This record follows a search through 11 crystals of three elements for a minimum direct gap of 6.18 eV, within 0.20 eV. Each candidate is calculated in turn with DD-PBE0, using the unnamed code. The crystal structures were relaxed beforehand with a different method, r2SCAN. For all candidates the mean atomic mass is already known. It is listed here.

| candidate | structure | mean atomic mass (u) |
|---|---|---|
| HfRhBi | half-Heusler | 163.46 |
| YCuO2 | P6_3/mmc | 46.11 |
| Al2Se2S | Imm2 | 48.79 |
| LaNbO4 | C2/m | 49.30 |
| HfRhP | half-Heusler | 104.12 |
| NbAlO4 | C2/m | 30.65 |
| ScCuS2 | I-42d | 43.16 |
| HfRhSb | half-Heusler | 134.39 |
| YNbO4 | C2/m | 40.97 |
| AlAgS2 | I-42d | 49.74 |
| AlGaSe5 | I-4 | 70.22 |

For crystals of three elements, earlier results suggest that a higher mean atomic mass usually comes with a smaller minimum direct gap, and the search follows this.

The first candidate is HfRhP, whose minimum direct gap comes out at 1.23 eV. The value lies below the target. The next candidate, NbAlO4, has a lower mean atomic mass of 30.65 u and yields 6.19 eV. This crystal is the one the search was for. It took two runs to find it.